**Target volume per atom of BaZrO3 (cubic perovskite) and the corresponding biaxial strain in the (110) plane**

Calculations with PBE in SIESTA 5.4.2 were used to find the biaxial strain in the (110) plane at which BaZrO3 (cubic perovskite) attains a volume per atom of 15.377 Å³, within 0.030 Å³. Results can be obtained at -1.6, -0.8, 0, +0.8 and +1.6 %, and at no other settings.

The search was begun at 0 %, where 15.219 Å³ was obtained. Because stretching a crystal usually gives it more volume, a value that is too low indicates on which side the next setting should lie. Accordingly, +0.8 % was tried, with a result of 15.382 Å³.

This result is within the tolerance, so the search was concluded. Between the runs, exactly 15.377 Å³ is reached by interpolation at about +0.775 %.